# Finding the biaxial strain in the (001) plane that gives NbSF2 (P4/mmm) a desired density

The question here is at which biaxial strain in the (001) plane the density of NbSF2 (P4/mmm) reaches 3.63 g/cm³, within 0.02 g/cm³. Calculations with revPBE in SIESTA are used to answer it. Calculations are available only at the following settings: -4.5, -3, -1.5 and 0 %.

The search opens with a run at 0 %, which gives 3.37 g/cm³.

The value so far is too low. Since stretching a crystal usually lowers its density, the next setting to try is -1.5 %, which gives 3.46 g/cm³.

Drawing a straight line through the two most recent results, the target lies at roughly -4.3 %. At the nearest setting, -4.5 %, the result is 3.67 g/cm³.

With the target enclosed by the results at -4.5 % and -1.5 %, we choose -3 % between them and obtain 3.56 g/cm³.

No available setting reaches the target of 3.63 g/cm³ within the tolerance. The neighbouring settings -4.5 % and -3 % give results on either side of the target, but both fall outside it. The closest is -4.5 %, with 3.67 g/cm³. A straight line between the two results would reach the target at about -4.0 %.